## Tuning the minimum direct gap of ScGaIn2O6 (R3) by strain along [1-100] under uniaxial stress

I now ask what strain along [1-100] under uniaxial stress brings the minimum direct gap of ScGaIn2O6 (R3) to 3.276 eV, allowing a tolerance of 0.002 eV. To find out, I carried out a series of r2SCAN calculations in VASP. The geometries come from an earlier relaxation with PBEsol. Calculations are available only at the following settings: -2, -1, 0, +1 and +2 %.

A first calculation at −1 % yields 3.272 eV. That is too low, but from one point alone I cannot tell which direction raises it. I therefore tried 0 % and obtained 3.255 eV. The last step went the wrong way, so I turned to −2 %, on the other side. This gives 3.276 eV. This meets the target of 3.276 eV within the tolerance, which concludes the search.